Screening crystals of space group P4/mmm for a target formation energy

Which of 13 crystals of space group P4/mmm has a formation energy of -1.6671 eV/atom, within 0.0900 eV/atom? The formation energy is calculated with WC in SIESTA, one candidate at a time. Candidates and their mean nearest-neighbour distance, known from earlier calculations:

```
candidate,mean nearest-neighbour distance (Å)
KLaSn2O6,2.20
Cs2ScCuBr6,2.81
LiZn4Bi2P,2.61
Ba2TiSnO6,2.17
BaCa2PbO,2.72
SrSn2Pb,3.45
SrSnPb2,3.48
Sr2MnCoO5,2.04
BaTi2PbO6,2.13
Al3Rh,2.65
Mg2ZrHfO6,2.19
Y2ZnRh,2.97
NaTi2BiO6,2.08
```

The choice is guided by earlier results for crystals of space group P4/mmm: where the mean nearest-neighbour distance is larger, the formation energy is mostly higher as well.

Ba2TiSnO6 is run first and yields -2.8183 eV/atom.

That is too low, so a crystal with a larger mean nearest-neighbour distance is next: BaCa2PbO, at 2.72 Å. It gives -1.5843 eV/atom.

With this result the search is complete: this crystal meets -1.6671 eV/atom.